Finding the biaxial strain in the (0001) plane at which GaBPN (P3m1) reaches a target minimum direct gap

The question addressed here is the biaxial strain in the (0001) plane needed for the minimum direct gap of GaBPN (P3m1) to reach 0.438 eV within 0.010 eV. It is answered by TPSS calculations run in VASP. Calculations are available only at 0, +1.2, +2.4 and +3.6 %.

The initial run is made at 0 % and gives 0.489 eV.

A value that is too high at the extreme setting of the range leaves only one direction open. The search continued with +1.2 % and obtained 0.437 eV.

With this result inside the tolerance, the search is complete.